Question: which of 15 films that contain gallium has an ionisation energy of 5.9 eV, within 0.1 eV? The ionisation energy is calculated for one candidate at a time with PBE in VASP. Candidates and their band gap from prior calculations:

| candidate | crystal structure | film | band gap (eV) |
|---|---|---|---|
| GaCuS2(110) | I-42d | 5.7 Å | 1.072 |
| GaInAsN(11-20) | P3m1 | 5.6 Å | 0.225 |
| Ga2AsP(11-20) | P3m1 | 7.9 Å | 1.551 |
| AlGaAsN(11-20) | R3m | 7.1 Å | 0.764 |
| Ga4CdAs4Se(11-20) | R3m | 4.1 Å | 1.651 |
| LiGaSe2(11-20) | R3m | 12.2 Å | 0.924 |
| Ga2BiP(11-20) | R3m | 8.4 Å | 0.655 |
| AlGa2In2P5(11-20) | R3m | 8.0 Å | 1.409 |
| Ga2SbAs(11-20) | P3m1 | 8.5 Å | 1.082 |
| Li3Al2GaO6(10-10) | P31m | 9.3 Å | 2.023 |
| AlGa2As3(11-20) | P3m1 | 6.1 Å | 0.346 |
| Al3Ga2As5(100) | I-4m2 | 6.1 Å | 0.333 |
| Al2GaIn2Sb5(100) | Imm2 | 9.1 Å | 0.840 |
| Ga6Sb3AsP2(10-10) | P31m | 12.5 Å | 0.576 |
| AlGa2In3N6(10-10) | P31m | 15.2 Å | 0.686 |

The choice of candidate relies on earlier results for films that contain gallium, in which a larger band gap mostly came with a higher ionisation energy.

1. The first candidate, Ga4CdAs4Se(11-20), gives 5.3 eV.
2. Since the value is below the target, Li3Al2GaO6(10-10) follows, with its larger band gap of 2.023 eV. It gives 5.9 eV.

That matches the target within tolerance. The search ends with this crystal.